**Finding the thickness of a film with (11-20) faces at which Zn2Cd2Te3Se (R3m) reaches a chosen electron affinity**

Using the unnamed code with PBE, several runs were made to find the thickness of a film with (11-20) faces at which Zn2Cd2Te3Se (R3m) has an electron affinity of 3.959 eV, allowing a difference of 0.030 eV. Only a fixed set of settings is available for the runs, namely 4.4, 6.7, 8.9 and 11.1 Å.

At 4.4 Å, the first calculation gives 3.475 eV. Since the first result was too low and it came from the setting at the very end of the range, the search had to move in the only direction left. This led to 8.9 Å, which gave 3.941 eV. This meets the target of 3.959 eV within the tolerance, and the search ends.